Using Quantum ESPRESSO 7.5 with PBEsol, a series of runs for Sr2ZrRuO6 (C2/m) was made to locate the strain along [100] under uniaxial stress that gives a uniaxial stress of -1.311 GPa to within 0.300 GPa. At -1.5, -0.75, +0.75 and +1.5 %, and at no other setting, runs could be performed.

The first run, at -1.5 %, gives -2.916 GPa.
The value obtained so far is too low. Since more stretching needs more tensile stress, the next run uses +0.75 %, which gives 1.462 GPa.
The linear estimate based on the last two runs is about -0.68 %. Running at the nearest available setting, -0.75 %, yields -1.451 GPa.
The result meets the target of -1.311 GPa within the tolerance, which ends the search.